Calculations with PBEsol in the unnamed code determine the strain along [010] under uniaxial stress that brings the minimum direct gap of Mg5Zn2O7 (C2/m) to 3.41 eV within 0.01 eV. The available settings are limited to 0, +1.5, +3 and +4.5 %.

At 0 % the value is 3.60 eV. +3 % is tried next, as the first run, made at the outermost setting, came out too high and left settings on one side only. Result: 3.48 eV. The last two runs, joined by a straight line, put the target near +4.7 %. At +4.5 %, the closest setting available: 3.41 eV. That matches 3.41 eV within tolerance, and the search stops here, after three runs.